The task is to determine the biaxial strain in the (001) plane that brings the density of Ba2ZrPbO6 (I4/m) to 7.33 g/cm³, allowing a deviation of 0.01 g/cm³. Each run is a PBEsol calculation in VASP. Consider only -0.8, 0, +0.8 and +1.6 %, since runs at any other setting are not possible here.

We begin at 0 % and obtain 7.40 g/cm³.

The current result is too high. It is known that stretching a crystal usually lowers its density. The search therefore moves to +1.6 %, which gives 7.25 g/cm³.

The line through the two most recent results meets the target at roughly +0.75 %. Rounded to an available setting, this is +0.8 %, giving 7.32 g/cm³.

The value is accepted. In total, three runs were made.